Finding the pressure that gives LaYSc2O6 (Pm) the wanted lattice parameter a

At which pressure does the lattice parameter a of LaYSc2O6 (Pm) come to 6.1097 Å, within 0.0100 Å? Calculations with PBE in VASP answer this. Calculations can be run only at the following settings: 0, 1.5, 3 and 4.5 GPa.

Starting at 0 GPa, the calculation gives 6.1625 Å. The value so far is too high. Since pressure usually shortens the lattice parameters, the next run moves to 1.5 GPa, which gives 6.1110 Å. The value falls within the tolerance of the target, which completes the search in two runs.